Locating the biaxial strain in the (0001) plane at which MgZnSe2 (P3m1) reaches a set elastic constant C33

The question for MgZnSe2 (P3m1) is which biaxial strain in the (0001) plane gives an elastic constant C33 of 105.74 GPa within 0.50 GPa. Runs with PBEsol in Quantum ESPRESSO settle it. Runs are possible only at -1.5, -1, -0.5 and 0 %, so the answer is limited to these settings.

At -0.5 %, the first result is 99.55 GPa. The first value is too low, and one point gives no direction. The run at -1.5 % returns 105.77 GPa. With this, the target is met and the search is complete.